Which share of S replaced by Te gives W2MoSe2S4 (single layer) a band gap of 1.399 eV, within 0.030 eV? Runs with PBEsol in GPAW are used to find it. The crystal structures were relaxed with r2SCAN before these calculations. Runs are available only at 0, 25, 50, 75 and 100 %.

The first run, at 75 %, gives 1.228 eV. This lies below the target. A single run cannot show the trend, so the next run is at 50 %. The result is 1.386 eV. The search finished after two runs. The last result is within the tolerance.